Calculations with rVV10 in the unnamed plane-wave code determine the strain along [11-20] under uniaxial stress at which the transverse strain of CoCl2 (R-3m) comes to −0.226 %, within 0.050 %. The available settings are limited to -1.6, -0.8, +0.8 and +1.6 %.

Starting at −0.8 % gives a value of 0.250 %.

It is known that a crystal that is stretched in one direction usually shrinks across it. The value so far being too high, +1.6 % was chosen next and gave −0.501 %.

A linear estimate from the last two results puts the target near +0.72 %. The closest setting is +0.8 %, which gives −0.251 %.

This is within the tolerance. The search ends after three runs.